Goal: a Fermi velocity of 10.66 ×10⁵ m/s (within 0.01 ×10⁵ m/s) for GaBAsN (P3m1), reached by changing the pressure. Calculations were done with LDA in CP2K. The possible settings were 0, 0.5, 1 and 1.5 GPa, and runs were restricted to these.

At 0.5 GPa, the first calculation gave 10.55 ×10⁵ m/s. The value fell short of the target. To find the direction, we added a run at 1 GPa and obtained 10.61 ×10⁵ m/s. Drawing a straight line through the last two results put the target near 1.42 GPa. The closest setting we could use was 1.5 GPa. It gave 10.66 ×10⁵ m/s. That result met the target of 10.66 ×10⁵ m/s, and no further runs were made.